Which strain along [1-100] under uniaxial stress gives SnSe2 (CdI2 type) a volume per atom of 25.526 Å³, within 0.010 Å³? Runs with PBE+D3(BJ) in VASP settle it. Only -2.25, -1.5, -0.75 and 0 % are available as settings for the runs.

At 0 %, the first result is 25.590 Å³. The value so far is too high. Since stretching a crystal usually gives it more volume, the next setting is −1.5 %, which gives 25.448 Å³. From a straight line through the last two points, the target lies at about −0.68 %. At −0.75 %, the nearest available setting, the run gives 25.523 Å³. The result is close enough to 25.526 Å³, and the search ends here.

For reference, the following table collects the runs described above in the order in which they were made.

| strain (%) | volume per atom (Å³) |
|---|---|
| 0 | 25.590 |
| −1.5 | 25.448 |
| −0.75 | 25.523 |